This exercise finds the strain along [001] under uniaxial stress giving Ba4CaZr5O15 (Cmmm) a uniaxial stress of 4.6 GPa, within 0.5 GPa. All runs are PET-OMat-S calculations in UPET 0.3.1. The choice of settings is limited to -2, -1, +1 and +2 %.

Starting at +1 % gives 2.4 GPa. The value so far is too low. Since more stretching needs more tensile stress, the next run uses +2 %. It gives 4.6 GPa. This meets the target of 4.6 GPa within the tolerance, and the search stops.